Which of 11 films that contain scandium has a band gap of 2.0 eV, within 0.2 eV? The band gap is calculated with PBEsol in Quantum ESPRESSO, one candidate at a time. The table below gives the mean nearest-neighbour distance of every candidate. These values come from earlier calculations.

```
candidate           crystal structure                     film  mean nearest-neighbour distance (Å)
Sc5GaN6(010)                     C2/m                   14.1 Å                                2.127
Y2Sc2InN5(110)                   I4mm                    9.4 Å                                2.225
Sc2O3(0001)                     P-3m1                    5.6 Å                                2.110
Sc3Al2N5(110)                    C2/m                   11.6 Å                                1.997
ScAlO3(100)                      C2/m                    6.2 Å                                1.829
Sc2AlIn3Sb2N4(010)                  –  10 Å, Sb at the surface                                2.249
ScGaHgO4(11-20)                   R3m                    8.3 Å                                1.978
Sc3InN4(110)                   P4/mmm                    4.5 Å                                2.141
ScGa2InO6(10-10)                P-3m1                    8.6 Å                                1.949
YSc2In3N6(100)                   C2/m                   14.7 Å                                2.202
ScNbSi4(110)                     F222                    6.4 Å                                2.468
```

In earlier results for films that contain scandium, the mean nearest-neighbour distance and the band gap mostly move in opposite directions. A larger mean nearest-neighbour distance thus points to a smaller band gap. This guides the choice.

First comes ScGaHgO4(11-20). Its result is 1.6 eV. The result is too low. We turn to a smaller mean nearest-neighbour distance and choose ScGa2InO6(10-10) (1.949 Å). It yields 1.9 eV. This meets the target of 2.0 eV, so the search ends here.